We look for a crystal with a maximum zone-centre phonon frequency without LO shift of 552.14 cm⁻¹ within 20.00 cm⁻¹ among 13 crystals of space group P6_3/mmc. Each candidate gets its own PET-MAD-S 1.6 calculation in UPET 0.3.1.

From earlier calculations we already know the volume per atom of every candidate. The table collects these values.

```
candidate  volume per atom (Å³)
GaCuO2                     10.9
Si                         20.2
Nb2SnC                     16.0
LiAuSe                     20.3
K2InAs                     32.1
LiAuS                      18.2
Hf2S                       19.4
ZrMo2N3                    10.6
LiAuTe                     24.0
AlWN2                       9.3
Zr2RuB                     16.6
Li2MgSn                    21.6
RbCl                       44.6
```

Earlier results for crystals of space group P6_3/mmc show that those with a larger volume per atom mostly have a lower maximum zone-centre phonon frequency without LO shift. We use this to guide the choice. The first candidate is ZrMo2N3, and its maximum zone-centre phonon frequency without LO shift comes out as 638.57 cm⁻¹. We need a larger volume per atom and take Nb2SnC, with 16.0 Å³. It returns 551.18 cm⁻¹. This meets the target 552.14 cm⁻¹, so this crystal is the one we look for. The search ends after two runs.